Here the question is which crystal among 9 crystals of two elements reaches a minimum direct gap of 2.6 eV, within 0.2 eV. We calculate the minimum direct gap candidate by candidate with RPBE in PySCF 2.15.1. The structures entering these calculations come from an earlier relaxation with PBEsol. We can use the mean atomic mass, which is already known for all candidates, and which the table below lists.

| candidate | mean atomic mass (u) |
|---|---|
| GaN (wurtzite) | 41.87 |
| K2Pt (antifluorite) | 91.09 |
| K2S (antifluorite) | 36.75 |
| SiO2 (I4_1/amd) | 20.03 |
| SiO2 (P6_222) | 20.03 |
| SnC (zinc blende) | 65.36 |
| GeO2 (P6_322) | 34.88 |
| SnC (P3m1) | 65.36 |
| SnO2 (P6_322) | 50.24 |

Earlier results for crystals of two elements show that those with a higher mean atomic mass mostly have a smaller minimum direct gap, and we use this to guide the choice of candidates. The first candidate is GeO2, and the calculation gives 3.4 eV. Since we are above the target, the next candidate should have a higher mean atomic mass. We choose GaN, whose mean atomic mass is 41.87 u, and get 2.0 eV. From the last two results, a linear estimate gives a mean atomic mass of roughly 38.87 u. Among the candidates left, K2S is nearest with 36.75 u. The result is 3.0 eV. At this point the search comes to an end without finding the crystal it was meant to find. What we have learned so far, together with the guiding rule, narrows the expected mean atomic mass to the range from 36.75 u to 41.87 u, but no candidate left untried has a value in that range. Of all the crystals computed, K2S came closest, with 3.0 eV.